At what biaxial strain in the (001) plane does the mean nearest-neighbour distance of ZrHfSi2O8 (I-4m2) reach 1.6926 Å within 0.0020 Å? Runs with PET-OMAD-S in UPET settle this. Calculations are available only at -4.5, -3, -1.5 and 0 %, so the answer must be chosen from these settings.

At 0 %, the starting point, the result is 1.7128 Å. The value so far is too high. Since stretching a crystal usually moves its atoms apart, the next run uses -3 %, which gives 1.6924 Å.

This agrees with the target of 1.6926 Å within the tolerance, so the search ends after two runs. Interpolating between the calculated settings, 1.6926 Å itself corresponds to roughly -2.97 %.